In this exercise, we search 12 crystals of space group Pnma for one with a band gap of 8.8 eV, to within 0.2 eV. Each candidate is calculated separately with r2SCAN+rVV10 in the unnamed code.

The following table gives the known mean atomic mass for each candidate.

| candidate | mean atomic mass (u) |
|---|---|
| PbS | 119.6 |
| HfSi | 103.3 |
| SrO2 | 39.9 |
| CaF2 | 26.0 |
| La2S3 | 74.8 |
| SiRh2 | 78.0 |
| BaH2 | 46.4 |
| LaSi | 83.5 |
| PbTe | 167.4 |
| GeRh | 87.8 |
| CsPbBr3 | 116.0 |
| ZrO2 | 41.1 |

Earlier results for crystals of space group Pnma show that those with a higher mean atomic mass mostly have a smaller band gap. We use this to guide the choice.

Starting with GeRh, we get a band gap of 0.0 eV. That is too low, so the next candidate should have a lower mean atomic mass: CaF2, with 26.0 u. It gives 8.8 eV. We are within the tolerance now, so the search stops here with this crystal after two runs.